Screening crystals of two elements for a target maximum zone-centre phonon frequency without LO shift

The aim is to find which of 8 crystals of two elements has a maximum zone-centre phonon frequency without LO shift of 424.6 cm⁻¹, within 30.0 cm⁻¹. The maximum zone-centre phonon frequency without LO shift is calculated with PBEsol in VASP, one candidate at a time.

The table below gives the volume per atom of each candidate, taken from earlier calculations.

```
candidate     structure  volume per atom (Å³)
Ta3Mo2           I4/mmm                  16.6
WB2              P6/mmm                   8.7
ZrH            P4_2/mmc                  12.7
Mo3P2            P4/mbm                  13.8
AlMo               Cmmm                  14.9
BaH2           P6_3/mmc                  16.4
SnF2         P2_12_12_1                  17.1
Li2Te      antifluorite                  22.3
```

Earlier results for crystals of two elements show that those with a larger volume per atom mostly have a lower maximum zone-centre phonon frequency without LO shift. This trend guides the choice of the next candidate. The search starts with WB2. Its calculated maximum zone-centre phonon frequency without LO shift is 860.6 cm⁻¹. Since the last result is too high, ZrH is chosen next for its larger volume per atom of 12.7 Å³. The calculation gives 1347.5 cm⁻¹. The calculation for ZrH did not follow the rule of thumb, as its result lies further from the target. The volume per atom is thus only a rough guide, and the search proceeds. To bring the value down toward the target, we move to a larger volume per atom with Li2Te, whose volume per atom is 22.3 Å³. Its result is 305.0 cm⁻¹. The result lies below the target, so the next choice is SnF2, with a smaller volume per atom of 17.1 Å³. This gives 413.7 cm⁻¹. This crystal is therefore the one that was looked for, and the search ends here.